Selection from crystals of space group P3m1 by band gap

Calculations with mBJ in VASP 6.6.1 are performed on one candidate at a time to find which of 10 crystals of space group P3m1 has a band gap of 0.82 eV, within 0.10 eV. The geometries used here had been obtained beforehand by relaxation with r2SCAN.

The mean atomic mass is already known for each candidate and is listed in the following table.

```
candidate,mean atomic mass (u)
HgPbS2,118.0
Zn4SiGeO8,35.0
AlGa4BN6,33.4
Ga2BSbAs2,70.3
Ga2InAs3,79.8
Sc2InBN4,33.9
Mg2Hg2SeS3,78.1
La2LuY3O9,57.6
Al2GaB3N6,20.0
Cd4Hg2SeS5,90.8
```

The choice of candidates was guided by earlier results for crystals of space group P3m1, according to which those with a higher mean atomic mass mostly show a smaller band gap.

1. A value of 1.32 eV is found for the first candidate, Ga2BSbAs2.
2. To lower the result, a crystal with a higher mean atomic mass is selected: Ga2InAs3 (79.8 u). Its calculation yields 0.81 eV.

The target of 0.82 eV is reached within the tolerance, and the search was completed after two runs with this crystal.